Our aim was to locate the pressure at which Al3CoNiCu (Cmcm) has a lattice parameter a of 4.173 Å, allowing a deviation of 0.004 Å, and we did this through a series of PET-OMAD-S calculations in UPET. Only the settings 0, 3, 6 and 9 GPa were available for runs, and no values between them have been computed.

At 9 GPa, the first calculation returned 4.086 Å. Since pressure usually shortens the lattice parameters, and the value found so far was too low, the search shifted to 3 GPa, where the result was 4.141 Å. From a linear estimate based on the last two runs we expected the target at about −0.5 GPa, so we ran at 0 GPa, the closest setting available, and obtained 4.172 Å. That is close enough to the target of 4.173 Å, and no further runs were needed.